# Choosing among crystals that contain aluminium by band gap

Among 10 crystals that contain aluminium, which one has a band gap of 1.236 eV, to within 0.100 eV? Each candidate is calculated in turn with AM05, using Quantum ESPRESSO. The geometries come from an earlier relaxation with PBE.

The following table gives the known mean atomic mass for each candidate.

```json
[
  {"candidate": "LaAl2BiO6 (I-42m)", "mean atomic mass (u)": 49.8},
  {"candidate": "LaYAl2O6 (R32)", "mean atomic mass (u)": 37.8},
  {"candidate": "Al3In2Sb4As (Imm2)", "mean atomic mass (u)": 87.3},
  {"candidate": "AlIn3As2P2 (Fmm2)", "mean atomic mass (u)": 72.9},
  {"candidate": "AlWSb (I4mm)", "mean atomic mass (u)": 110.9},
  {"candidate": "AlGa4P5 (I-4m2)", "mean atomic mass (u)": 46.1},
  {"candidate": "Al3InAs2P2 (Fmm2)", "mean atomic mass (u)": 50.9},
  {"candidate": "Al6As5P (P31m)", "mean atomic mass (u)": 47.3},
  {"candidate": "VAlBi (P3_112)", "mean atomic mass (u)": 95.6},
  {"candidate": "Al8GaInP10 (Pm)", "mean atomic mass (u)": 35.5}
]
```

For crystals that contain aluminium, previous calculations suggest that as the mean atomic mass rises, the band gap tends to fall. We choose the next candidate on that basis. The search begins with AlGa4P5, for which the result is 1.547 eV. Since the value is too high, we try Al3InAs2P2, whose mean atomic mass is higher at 50.9 u. The result is 1.269 eV. The search ends with Al3InAs2P2, whose value of 1.269 eV is within the tolerance.